### Picking a crystal by its band gap: a look at crystals that contain aluminium

Among 12 crystals that contain aluminium, we calculate the band gap of one candidate at a time with WC in GPAW, looking for one within 0.20 eV of 4.16 eV. The crystal structures were relaxed beforehand with r2SCAN, a different method from the one used for these values.

The table below gives the mean atomic mass, which is known for all candidates:

```
candidate,mean atomic mass (u)
Hf2AlInO6 (P4/mmm),59
Lu2AlSi2 (Immm),87
Al4CuPt (Cmmm),61
AlGeP (P3m1),44
Al2GaP3 (I-4m2),36
Al2GaSb3 (I-4m2),81
Na3AlF6 (Fm-3m),21
Y3AlInN5 (Cm),48
AlAgTe2 (I-42d),98
YAlO3 (Imma),33
Sc3AlN4 (C2/m),27
AlPO4 (I-4),20
```

The choice is guided by a pattern seen earlier in crystals that contain aluminium. Those whose mean atomic mass is higher mostly have a smaller band gap.

First up is Y3AlInN5, and its band gap is 1.23 eV. Since the value falls short, we look for a lower mean atomic mass and choose AlPO4, with 20 u. Its result is 6.29 eV. On a straight line through the last two results, the target falls at a mean atomic mass of about 32 u. So we try YAlO3, the closest one left at 33 u, and get 4.27 eV. This crystal fits the target of 4.16 eV, and the search ends here.